### Search over biaxial strain in the (0001) plane for a target mean nearest-neighbour distance of Al2AsP (R3m)

For Al2AsP (R3m), I searched for the biaxial strain in the (0001) plane that brings the mean nearest-neighbour distance to 2.416 Å ± 0.001 Å. All runs used PBE in VASP. Only the settings -1.5, -0.75, 0, +0.75 and +1.5 % are open to me for calculations.

Starting point: 0 %, result 2.410 Å.

So far the result is too low. It is known that stretching a crystal usually moves its atoms apart. On that basis I continued with +0.75 %, which gave 2.416 Å. The result lies within the tolerance of the target, so no further runs are needed.